At which biaxial strain in the (0001) plane does the density of Si2Ge2SnC (P3m1) reach 4.89 g/cm³, within 0.02 g/cm³? We answered this with calculations using r2SCAN in the unnamed plane-wave code. The available runs are restricted to -2, -1, 0, +1 and +2 %, and intermediate settings were not computed.

At 0 %, the starting point, the result is 4.72 g/cm³.

So far the result is too low. Because stretching a crystal usually lowers its density, the search continued with −2 % and obtained 4.88 g/cm³.

This is within the tolerance, which ends the search after two runs.